# Tuning the lattice parameter a of Fe2NiPd (P3m1) through the pressure

Which pressure brings the lattice parameter a of Fe2NiPd (P3m1) to 2.5939 Å, give or take 0.0050 Å? Runs with PET-OMat-S in UPET 0.3.1 settle it. The available runs cover 0, 5, 10 and 15 GPa and nothing in between.

A first run at 0 GPa returns 2.6206 Å. It is known that pressure usually shortens the lattice parameters. With the current value too high, the search moves to 5 GPa and obtains 2.5965 Å. This result falls inside the tolerance, and the search stops here.